**Finding the biaxial strain in the (001) plane that gives AlGaNi6 (P4/mmm) a set in-plane stress**

Goal: an in-plane stress of 3.61 GPa ± 0.40 GPa for AlGaNi6 (P4/mmm), by varying the biaxial strain in the (001) plane. Calculations: PET-OMat-S, UPET. The calculations can be run at -2, -1, +1 and +2 % and at no other setting.

At -1 %: -2.16 GPa. The current value is too low. As more stretching needs more tensile stress, +1 % is the setting to try next. It gives 1.81 GPa. A linear estimate puts the target at about +1.9 %, so +2 % is next and gives 3.33 GPa. The target of 3.61 GPa is met within the tolerance, and the search stops here.